Which of the crystals that contain selenium has the wanted Debye temperature

We seek, among 13 crystals that contain selenium, a crystal with a Debye temperature of 122.5 K. A deviation of 5.0 K is accepted. Each candidate is calculated separately with PET-OMAD-S, using UPET. For every candidate, the mean atomic mass is already known. The table lists it.

| candidate | structure | mean atomic mass (u) |
|---|---|---|
| Sr2CaSe3 | P-3m1 | 75.4 |
| BeCd3Se2S2 | P3m1 | 71.0 |
| Pb4TeSe2S | P3m1 | 143.3 |
| Mg4TeSe3 | P-43m | 57.7 |
| P2Se | I4_1/amd | 47.0 |
| Li2AlInSe4 | I-4 | 58.9 |
| ZnAl2Se4 | spinel | 62.2 |
| Ga2CuAgSe4 | Aem2 | 78.3 |
| Mg5ZnSeS5 | P2 | 35.5 |
| Pb5SeS4 | I4/mmm | 124.3 |
| Al6Se7 | P2_1/m | 55.0 |
| Zn2BeSe3 | I-4m2 | 62.8 |
| ZrPtSn2Se8 | C2/m | 96.3 |

We draw on earlier results for crystals that contain selenium. In these, a higher mean atomic mass usually comes with a lower Debye temperature. The search is guided accordingly. First, P2Se is calculated. Its Debye temperature is 464.2 K. This is too high. The next candidate should have a higher mean atomic mass. We take Pb5SeS4, with a mean atomic mass of 124.3 u. It gives 197.3 K. The result lies above the target. We therefore turn to a crystal with a higher mean atomic mass: Pb4TeSe2S, at 143.3 u. Its value is 124.3 K. The result matches the target of 122.5 K. This crystal is the one sought.